We want a uniaxial stress of -1.4 GPa for MgCd2SnO4 (Amm2), within 0.1 GPa. The setting to change is the strain along [010] under uniaxial stress. All runs are PBE+D3(BJ) calculations in Quantum ESPRESSO 7.5. The available settings are -2, -1, +1 and +2 %. Runs at any other setting are not possible.

At +1 %, the first run gives 0.6 GPa. The last run gives a value that is too high. The next setting follows from the fact that more stretching needs more tensile stress. It is -2 %, and it gives -1.3 GPa. That is within the tolerance, so the search stops here.